## Volume per atom of SnSe2 (CdI2 type) as a function of isotropic strain

The question addressed here is at which isotropic strain the volume per atom of SnSe2 (CdI2 type) comes to 25.3 Å³, allowing a deviation of 0.4 Å³. Calculations with r2SCAN+rVV10, run in the unnamed plane-wave code, are used to answer it. Runs can be carried out at -5.42, -3.35, -1.14, 0, +2.85, +5.02 and +5.32 % and at no other settings.

Starting at −3.35 %, the value obtained is 23.8 Å³. The value so far was too low, and since a stretched lattice has more volume per atom, the search moved to 0 %, which gave 26.3 Å³. According to a linear estimate based on the last two runs, the target is reached at about −1.34 %. The nearest available setting is −1.14 %, where the result is 25.4 Å³. With this the search was complete, since the result is within the tolerance.